The task is to find the strain along [010] under uniaxial stress at which the density of WMoTe2Se2 (Cm) reaches 8.38 g/cm³, within 0.01 g/cm³, using rev-vdW-DF2 calculations in VASP 6.6.1. Only the settings -2.4, -1.2, 0, +1.2 and +2.4 % were available for the runs.

At 0 %, the first run yields 8.32 g/cm³. The value so far is too low. Since stretching a crystal usually lowers its density, the next setting is -2.4 %, which gives 8.44 g/cm³. From a linear estimate through the last two runs, the target lies near -1.2 %, so the next run is at -1.2 %, the closest setting available. It gives 8.38 g/cm³. That result lies close enough to 8.38 g/cm³, so no further run is needed.